Biaxial strain in the (0001) plane required for a target mean nearest-neighbour distance in NbCr2AlSe6 (R3)

Task: find the biaxial strain in the (0001) plane at which the mean nearest-neighbour distance of NbCr2AlSe6 (R3) reaches 2.5032 Å, within 0.0010 Å. Calculations with PBEsol in VASP answer this. Runs are possible only at -0.75, 0, +0.75 and +1.5 %.

Starting at +0.75 % gives 2.5006 Å.

Stretching a crystal usually moves its atoms apart. As the value is too low, +1.5 % is the next setting to try. It gives 2.5070 Å. Look at +0.75 % and +1.5 %. No other setting lies between them. The target of 2.5032 Å falls between their results. But both results miss the tolerance. So the search ends with +0.75 % as the closest, at 2.5006 Å. Drawing a straight line between the two results gives about +1.05 %.